Among 16 crystals of space group P4/nmm, we look for a longitudinal speed of sound of 6.665 km/s within 0.200 km/s, calculating one candidate after another with PET-OMAD-S in UPET 0.3.1.

For each candidate, the volume per atom is known from earlier calculations and is shown below.

| candidate | volume per atom (Å³) |
|---|---|
| KCdBi | 32.82 |
| VWN | 10.87 |
| SrZnAsF | 18.65 |
| RbCdSb | 33.01 |
| PbBrF | 21.70 |
| SrAgTeF | 21.88 |
| HfSiSe | 17.61 |
| SrMgSi | 25.07 |
| HfSnSe | 21.07 |
| NaCdSb | 26.97 |
| RbLiS | 22.85 |
| SrHBr | 20.81 |
| BaAgTeF | 24.03 |
| WO3 | 13.91 |
| KLiTe | 29.02 |
| InAlN2 | 10.64 |

Among crystals of space group P4/nmm, a larger volume per atom has mostly gone with a lower longitudinal speed of sound in earlier results, and the search uses this as a guide.

The first result, for NaCdSb, is 2.927 km/s.

To raise the value, the next candidate has a smaller volume per atom. This is InAlN2 at 10.64 Å³, giving 7.375 km/s.

A linear estimate from the last two results gives a volume per atom of about 13.25 Å³. The closest remaining candidate is WO3, at 13.91 Å³, which yields 6.576 km/s.

The result is close enough to 6.665 km/s, and this crystal completes the search.